Candidates among films with (110) faces that contain nickel for a wanted maximum atomic spin moment

The target was a maximum atomic spin moment of 0.757 μB, within 0.080 μB. The candidates were 11 films with (110) faces that contain nickel. I calculated one at a time, with PBEsol in SIESTA.

From earlier calculations, the candidates have the following densities of states near the Fermi level.

| candidate | crystal structure | film | DOS within 0.2 eV of the Fermi level (states/eV per atom) |
|---|---|---|---|
| Co5Ni2(110) | – | 9 Å, Ni at the surface | 1.2 |
| Al6Co4Ni5Ru5(110) | – | 10 Å, Co at the surface | 0.9 |
| Mn2FeNi(110) | P4mm | 3.5 Å | 0.9 |
| FeNi2(110) | – | 7 Å, Fe at the surface | 1.4 |
| MnFeNi(110) | I4mm | 5.2 Å | 1.1 |
| MnAlNi2(110) | Heusler | 6.1 Å | 0.6 |
| FeNi2Pt(110) | Pmmm | 4.2 Å | 1.0 |
| FeNi5(110) | Pmmm | 8.0 Å | 1.2 |
| MnFeNi2(110) | Pmmm | 4.0 Å | 0.9 |
| CoNiPt2(110) | – | 8 Å, Ni at the surface | 1.4 |
| Ni(110) | fcc | 7.3 Å | 1.8 |

Among films with (110) faces that contain nickel, a higher density of states near the Fermi level mostly goes with a smaller maximum atomic spin moment. That guides the choice here. The first run was for CoNiPt2(110). It gave a maximum atomic spin moment of 1.893 μB. Too high. Next was Ni(110), with a higher density of states near the Fermi level of 1.8 states/eV per atom. The result was 0.762 μB. That matches 0.757 μB within the tolerance. This is the one. It took two runs.